Searching crystals of space group Cmcm for a wanted mean nearest-neighbour distance

We looked for a crystal among 12 crystals of space group Cmcm whose mean nearest-neighbour distance is 2.50 Å, with a tolerance of 0.04 Å. Each candidate was calculated in turn with PBEsol in the unnamed code. The table below lists the mean atomic mass of each candidate, which we already know.

| candidate | mean atomic mass (u) |
|---|---|
| YGe | 80.8 |
| SnPbO3 | 74.8 |
| CsY2CuS4 | 62.8 |
| BaGe | 105.0 |
| ZrGa2 | 76.9 |
| CaRuO3 | 37.8 |
| BaZnO2 | 58.7 |
| NaMgPO3 | 21.0 |
| Ti2AlO5 | 25.3 |
| BaSn | 128.0 |
| Zr3AlN | 62.9 |
| BaSi | 82.7 |

Earlier results for crystals of space group Cmcm show that those with a higher mean atomic mass mostly have a larger mean nearest-neighbour distance. We used this to guide which candidate to try.

For ZrGa2, our first candidate, we get a mean nearest-neighbour distance of 2.73 Å.

The result is too high. CsY2CuS4, with a mean atomic mass of 62.8 u, is a candidate with a lower mean atomic mass, and it gives 2.59 Å.

Following a straight line through the last two points, the target should be at a mean atomic mass of roughly 53.7 u. BaZnO2 (58.7 u) is the closest remaining candidate, and it gives 2.16 Å.

We made three runs in total and did not find the crystal we were after. From what we have seen so far, and following the rule that guided the search, its mean atomic mass should be somewhere between 58.7 u and 62.8 u. Unfortunately, no candidate we have not tried yet lies between those two values. The best we managed was 2.59 Å, for CsY2CuS4.